The search covers 13 crystals that contain manganese. The goal is a maximum atomic spin moment within 0.10 μB of 2.19 μB, computed with PBE in VASP for one candidate after another. Earlier calculations give the volume per atom of each candidate:

| candidate | structure | volume per atom (Å³) |
|---|---|---|
| MnCu3 | P4/mmm | 12.6 |
| Mn8Fe7Ni | Pm-3m | 11.3 |
| Mn2AlIn2 | Cmce | 17.5 |
| MnCr2B2 | Pnnm | 8.8 |
| Mn3CoB2 | Fmm2 | 8.8 |
| MnPtSi | half-Heusler | 16.3 |
| MnRe11Si4 | Amm2 | 14.1 |
| MnGa6Fe6 | Immm | 13.8 |
| V3Mn3C | Fd-3m | 11.3 |
| MnFePd9Pt | P3m1 | 15.1 |
| Lu2MnAg5B2 | P4/mbm | 16.6 |
| BaHfMn2O6 | R3 | 12.8 |
| Mn21B6As2 | Fm-3m | 10.1 |

Earlier calculations on crystals that contain manganese show volumes per atom and maximum atomic spin moments rising mostly together: a larger volume per atom tends to come with a larger maximum atomic spin moment. The search relies on this.

1. The search starts with MnFePd9Pt, which yields 3.98 μB.
2. To bring the value down, the next choice has a smaller volume per atom: Mn8Fe7Ni, with 11.3 Å³, giving 2.17 μB.

The result meets the target, so this crystal ends the search.